## Finding the pressure that gives NiSi2 (fluorite) a desired lattice parameter a

This section seeks the pressure at which NiSi2 (fluorite) attains a lattice parameter a of 5.331 Å, to within 0.007 Å, using PBE as implemented in Quantum ESPRESSO. Calculations are available only at 0, 4, 8, 12 and 16 GPa, so the answer can be given only in terms of these settings.

The first setting tried is 12 GPa, which gives 5.318 Å. The present value is too low. Given that pressure usually shortens the lattice parameters, the appropriate step is towards 8 GPa, and the run at that setting returned 5.355 Å. At this point the search stops without success. The results for 8 GPa and 12 GPa enclose the target of 5.331 Å, yet these neighbouring settings both miss the tolerance. Of the two, 12 GPa comes closest with 5.318 Å, and a linear estimate between them puts the target at approximately 10.6 GPa.